Crystals that contain silicon: screening by minimum direct gap

The minimum direct gap of 11 crystals that contain silicon is calculated one by one with rSCAN in VASP until one comes to 6.8 eV within 0.1 eV. Structures used here come from an earlier relaxation with PBEsol.

The mean atomic mass is already known for each candidate:

| candidate | structure | mean atomic mass (u) |
|---|---|---|
| SiSn3O8 | Immm | 42.7 |
| SnSiO4 | C2 | 35.1 |
| TiSi3O8 | P-43m | 21.7 |
| SiO2 | P3_121 | 20.0 |
| ZrSi3O8 | Pm | 25.3 |
| In2SiGeO7 | Cm | 40.2 |
| Si7GeC8 | R3m | 22.8 |
| ZrSi3O8 | Cmmm | 25.3 |
| Si2SnO6 | C222 | 30.1 |
| SiGe5N8 | Pm | 35.9 |
| SiO2 | C2 | 20.0 |

Among crystals that contain silicon, a higher mean atomic mass has mostly gone with a smaller minimum direct gap in earlier results. The choice of the next candidate relies on this, within crystals that contain silicon only. A first calculation for In2SiGeO7 yields 3.2 eV. Too low: the search moves to a lower mean atomic mass, choosing SiO2 (P3_121) (20.0 u). The result is 6.8 eV. This crystal is the one sought, and the search ends after two runs.